### A crystal with a chosen band gap from among crystals that contain aluminium

The task is to find one of 12 crystals that contain aluminium whose band gap is 3.780 eV, within 0.200 eV. The band gap is obtained from calculations with PBEsol in GPAW, made for a single candidate at a time. The geometries on which these values rest were obtained earlier by relaxation with PBE. What is known in advance is the mean atomic mass of each candidate, set out below.

```
candidate	mean atomic mass (u)
ScAl2Ga2N5 (Cm)	30.84
AlRuBi2O6 (R3)	64.20
Al2NiPt (Pmmm)	76.93
AlGa3Sb2As2 (P3m1)	78.69
Ga3AlN4 (Pmc2_1)	36.52
Al2In2AsP3 (Amm2)	56.43
Al2In4Sb3N3 (Cm)	76.71
AlInCu2S4 (P-3m1)	49.64
BaTiAlBO6 (R3)	31.90
ScAlN2 (I4_1/amd)	24.99
ScAlN2O8 (C2)	19.00
Al3C2F (P-4m2)	20.66
```

Earlier results for crystals that contain aluminium show that those with a higher mean atomic mass mostly have a smaller band gap. This guides the choice among the candidates. We begin with Al3C2F, for which the calculation gives 0.000 eV. This is too low, so a crystal with a lower mean atomic mass comes next: ScAlN2O8, whose mean atomic mass is 19.00 u. It gives 3.876 eV. With this value inside the tolerance, the crystal in question has been found.